We search 9 crystals of space group R3c for a band gap of 2.32 eV, within 0.20 eV. Candidates are calculated one by one with HSE06@PBE in GPAW. PBE was used for the relaxation that preceded these calculations.

The mean atomic mass is already known for each candidate.

| candidate | mean atomic mass (u) |
|---|---|
| MgSiO3 | 20.08 |
| K3SbTe4 | 93.68 |
| LiNbSe3 | 67.35 |
| LiNbO3 | 29.57 |
| AlGaS3 | 38.58 |
| GaInS3 | 56.14 |
| LiNbS3 | 39.21 |
| TaAgO3 | 67.36 |
| MgZrO3 | 32.71 |

In crystals of space group R3c, a higher mean atomic mass tends to come with a smaller band gap. Earlier results show this, and it steers the next pick.

1. First comes GaInS3, with a result of 0.94 eV.
2. The value is too low. Next comes LiNbS3, whose mean atomic mass is lower, at 39.21 u. It gives 1.76 eV.
3. Assuming a straight line through the last two results, the target lies at a mean atomic mass of about 27.65 u. We pick LiNbO3, whose mean atomic mass of 29.57 u is closest, and get 5.46 eV.
4. A linear estimate from the last two points gives a mean atomic mass of about 37.75 u. Of those left, AlGaS3 comes nearest, with 38.58 u. It gives 2.26 eV.

This is the crystal we looked for.